Picking one crystal from films that contain lead by its electron affinity

The question is which of 8 films that contain lead reaches an electron affinity of 3.9 eV, within 0.1 eV. Candidates are calculated one after another using HSE06 in the unnamed code. Structures were relaxed beforehand with PBEsol. The candidates, with band gap as known from earlier calculations:

| candidate | crystal structure | film | band gap (eV) |
|---|---|---|---|
| MgPbO3(11-20) | R3c | 8.1 Å | 2.1 |
| Hg5Ge3Pb2S5(11-20) | – | 9 Å, Pb at the surface | 0.9 |
| PbO2(100) | Pbcn | 7.6 Å | 1.3 |
| CdPbSeS(11-20) | R3m | 8.3 Å | 2.4 |
| PbS(110) | rock salt | 14.6 Å | 0.5 |
| BaCu2PbO3(100) | – | 13 Å, Pb at the surface | 2.0 |
| Sn2Pb3Te4Se(100) | I4mm | 8.9 Å | 0.8 |
| PbClF(100) | P4/nmm | 4.1 Å | 4.8 |

Among films that contain lead, a larger band gap has mostly gone with a smaller electron affinity in earlier results, so that guides which candidate to try.

1. Hg5Ge3Pb2S5(11-20) is calculated first and gives 3.4 eV.
2. That is below the target, so the next candidate should have a smaller band gap: PbS(110), whose band gap is 0.5 eV. It gives 4.0 eV.

This is the crystal sought, and the search ends.